The aim here is to find which of 11 crystals of space group P6_3/mmc that contain nitrogen has a density of 3.39 g/cm³ within 0.20 g/cm³, calculating the density with WC in SIESTA 5.4.2 for one candidate at a time. Known values of the mean atomic mass for all candidates are collected in the following table.

```
candidate	mean atomic mass (u)
VZn3N3	41.30
Ba3AgN	106.77
TiMoN2	42.96
GaSn2N	80.29
Li3N	8.71
InSn2N	91.56
AlSn2N	69.60
Ba3BiN	127.00
Ti4AlN3	32.56
AlN	20.49
MoN	54.98
```

The choice of candidates was guided by a trend seen earlier for crystals of space group P6_3/mmc that contain nitrogen: where the mean atomic mass is higher, the density is mostly higher as well.

The search begins with Ba3BiN, which gives a density of 6.38 g/cm³. To bring the value down, the search moves to a lower mean atomic mass and takes AlSn2N (69.60 u), which gives 6.17 g/cm³. The value is too high, which points to a crystal with a lower mean atomic mass, and Li3N, whose mean atomic mass is 8.71 u, yields 1.64 g/cm³. From a straight line through the last two results, the target should lie at a mean atomic mass of about 32.23 u. Among the remaining crystals, Ti4AlN3, at 32.56 u, is closest and gives 4.84 g/cm³. Drawing a straight line through the last two points gives a mean atomic mass of roughly 21.75 u for the target, and the nearest remaining candidate, AlN (20.49 u), yields 3.45 g/cm³. This is the crystal that was sought, and the search ends here.